# Matching a target band gap in TiSiO4 (I4_1md) by varying the biaxial strain in the (100) plane

We want to find the biaxial strain in the (100) plane at which TiSiO4 (I4_1md) has a band gap of 3.684 eV, allowing a tolerance of 0.009 eV. The calculations use GLLB-SC in GPAW. Before these calculations, all structures were relaxed with PBE. Only the settings -1.5, -0.75, 0, +0.75 and +1.5 % were available for the runs.

Starting at 0 %, we obtain 3.728 eV. That result is too high. To see which direction lowers it, a second run is made at −1.5 %, giving 3.801 eV. Based on a linear estimate through the last two runs, the target should lie at about +0.90 %. At +0.75 %, the nearest available setting, the result is 3.678 eV. This lies within the tolerance, which completes the search.